Which of these 8 films that contain titanium has an electron affinity of 4.0 eV, within 0.1 eV? I answered this with HSEsol calculations in VASP, one candidate after another. The crystal structures were relaxed beforehand with PBE, not with the method used here. From earlier calculations I already have the band gap for every candidate, listed below.

```
candidate,crystal structure,film,band gap (eV)
HfTiO4(100),Pmn2_1,3.9 Å,5.884
ZrTiO4(100),I-4m2,3.9 Å,5.185
CaTi2O5(010),Pmmn,17.6 Å,4.452
TiO2(001),P4_2/mnm,7.4 Å,3.009
TiPtSi(110),half-Heusler,8.3 Å,0.525
TiBrCl(100),P4/nmm,11.5 Å,2.817
TiSiO4(100),Pmn2_1,8.5 Å,3.743
Rb2TiCl6(111),Fm-3m,17.7 Å,3.502
```

The choice is guided by earlier results for films that contain titanium, where a larger band gap has mostly come with a smaller electron affinity. For TiBrCl(100), the first candidate, I get 3.1 eV. That is too low, so I take a crystal with a smaller band gap: TiPtSi(110), with 0.525 eV. It gives 4.0 eV. The result is close enough to 4.0 eV, which makes this the crystal I was after.